At which biaxial strain in the (001) plane does the mean nearest-neighbour distance of Be2Si (antifluorite) attain 2.2876 Å, within a tolerance of 0.0006 Å? This question is addressed by PBEsol calculations in GPAW. Runs could be performed exclusively at -1, -0.5, 0, +0.5 and +1 %, and no intermediate settings were considered.

We begin at 0 %, which gives 2.2847 Å. The current value is too low. As stretching a crystal usually moves its atoms apart, the appropriate next setting is +1 %, for which the calculation returned 2.2905 Å. A linear estimate from the last two runs gives about +0.50 %. The nearest setting that can be used is +0.5 %, yielding 2.2875 Å. This value lies within the tolerance, and the search therefore ends after three runs.